BaMg2Sb2 (P-3m1): finding the pressure that gives a wanted lattice parameter c

We looked for the pressure at which the lattice parameter c of BaMg2Sb2 (P-3m1) comes to 7.915 Å, allowing a tolerance of 0.020 Å. Each run used PBEsol in Quantum ESPRESSO. Bear in mind that we can only look at 0, 1.5, 3 and 4.5 GPa, since those are the settings for which runs can be done here.

A first calculation at 3 GPa yields 7.871 Å. The value so far is too low. Since pressure usually shortens the lattice parameters, the next setting to try is 0 GPa, which gives 8.063 Å.

The results at 0 GPa and 3 GPa fall on either side of the target. A run at 1.5 GPa, in between, gives 7.961 Å. Neither 1.5 GPa nor 3 GPa gives a result within the tolerance, although these two neighbours enclose the target of 7.915 Å. A straight line between their results reaches the target near 2.3 GPa. The best available setting is 3 GPa, which gives 7.871 Å.

For reference, here are the runs from this entry in the order in which they were done.

| pressure (GPa) | c (Å) |
|---|---|
| 3 | 7.871 |
| 0 | 8.063 |
| 1.5 | 7.961 |